Using HSE03 in VASP, we calculate the minimum direct gap of one candidate at a time, looking among 9 crystals that contain iodine for one that gives 4.65 eV within 0.07 eV. Before these calculations, the crystal structures had been relaxed with a different method, PBE. Before starting, it helps to list what we already know: the mean atomic mass of every candidate.

```
candidate           mean atomic mass (u)
Cs2GePbI6 (P4/mmm)                   131
Cs5ICl4 (P4/mmm)                      93
Rb5ICl4 (P4/mmm)                      70
Tl5ICl4 (P4/mmm)                     129
RbAgI2 (P-3m1)                       112
Na5ICl4 (P4/mmm)                      38
Cs3IBr2 (P-6m2)                      114
K5ICl4 (P4/mmm)                       46
RbKIBr (P4/mmm)                       83
```

A useful pattern from earlier results: among crystals that contain iodine, a higher mean atomic mass mostly comes with a smaller minimum direct gap. We will use this as a guide.

Starting with RbAgI2, we get a minimum direct gap of 3.17 eV.

To bring the value up toward the target, we try Rb5ICl4, with a lower mean atomic mass of 70 u. The result is 4.65 eV.

This lies within the tolerance, so the search ends with this crystal.